Which of 9 crystals that contain aluminium has a density of states at the Fermi level of 0.15 states/eV per atom, within 0.03 states/eV per atom? We calculate the density of states at the Fermi level for one candidate at a time, with PBE in SIESTA 5.4.2.

The table shows the mean nearest-neighbour distance for each candidate. These values come from earlier calculations.

| candidate | structure | mean nearest-neighbour distance (Å) |
|---|---|---|
| Al2PN | P-4m2 | 2.08 |
| TiAlW | P-6m2 | 2.64 |
| AlGaAsN | P3m1 | 2.09 |
| AlRh | WC type | 2.57 |
| NbAlW | P-6m2 | 2.70 |
| AlNi6Sn2 | P-62m | 2.47 |
| Al4Co3 | C2/m | 2.40 |
| Hf3Ti3Al2Pt | Amm2 | 2.76 |
| TaAlW | P-6m2 | 2.70 |

Earlier results for crystals that contain aluminium show a pattern. Those with a larger mean nearest-neighbour distance mostly have a higher density of states at the Fermi level. We use this to choose the next candidate. First we calculate Al4Co3. Its density of states at the Fermi level is 0.86 states/eV per atom. This lies above the target. So we move to a smaller mean nearest-neighbour distance. Al2PN has 2.08 Å and gives 0.09 states/eV per atom. Linear estimate puts the mean nearest-neighbour distance at about 2.10 Å, so AlGaAsN (2.09 Å) is next. It gives 0.16 states/eV per atom. With this crystal the search is complete.